## Searching crystals that contain lutetium for a wanted band gap

Target: a band gap of 2.1 eV, within 0.1 eV, among 9 crystals that contain lutetium. Each candidate is calculated separately with PBEsol in SIESTA. The crystal structures were relaxed with LDA beforehand.

The mean atomic mass is already known for each candidate:

| candidate | structure | mean atomic mass (u) |
|---|---|---|
| LuNbO4 | P-4m2 | 55.31 |
| Ba2LuNbO6 | Fm-3m | 63.85 |
| Lu3In2As5 | C2/m | 112.92 |
| Lu2GaInO6 | P-6m2 | 63.05 |
| Lu2GaBiO6 | P-6m2 | 72.46 |
| Lu3In2N5 | C2/m | 82.46 |
| LaLu2YO6 | P-3m1 | 67.38 |
| LaLuN2 | P4/mmm | 85.47 |
| LuTaSi2O8 | I-4m2 | 45.01 |

For crystals that contain lutetium, previous results show the band gap is mostly smaller where the mean atomic mass is higher. We use this to pick the next candidate. First candidate: Lu2GaBiO6. Its band gap comes out at 1.4 eV. The result is below the target, so the next candidate should have a lower mean atomic mass. Lu2GaInO6 has 63.05 u and comes out at 2.1 eV. Lu2GaInO6 meets the target of 2.1 eV with 2.1 eV, after two runs.